# Worked example: the biaxial strain in the (110) plane at which BaSnO3 (cubic perovskite) reaches a given maximum zone-centre phonon frequency without LO shift

We wish to know the biaxial strain in the (110) plane at which the maximum zone-centre phonon frequency without LO shift of BaSnO3 (cubic perovskite) comes to 612.1 cm⁻¹, give or take 6.0 cm⁻¹. Calculations with PBE, carried out in GPAW, will settle the question. The calculations can be carried out only at the following settings: -2.4, -1.2, 0, +1.2 and +2.4 %.

We begin at 0 % and obtain 568.5 cm⁻¹.

We are below the target, but with only one point we cannot say which way to move. A run at -1.2 % gives 615.1 cm⁻¹. This lies within the tolerance, so we are finished after two runs.